This entry records a search for the strain along [001] under uniaxial stress at which Ba2ZrTiO6 (Fm-3m) attains a minimum direct gap of 2.318 eV to within 0.008 eV, using LDA in VASP. Calculations for this entry are available only at 0, +1, +2 and +3 %.

A first calculation at 0 % returns 2.380 eV.

Too high at the extreme setting, so the next run moves inward. At +2 % the result is 2.294 eV.

A linear estimate from the last two results puts the target near +1.4 %, so the next run is at +1 %, the closest setting available, and gives 2.336 eV.

Between the neighbouring settings +1 % and +2 % the result passes the target of 2.318 eV, but neither of them lands within the tolerance. The best available is +1 %, which gives 2.336 eV, and a straight line drawn between the two results meets the target at about +1.4 %.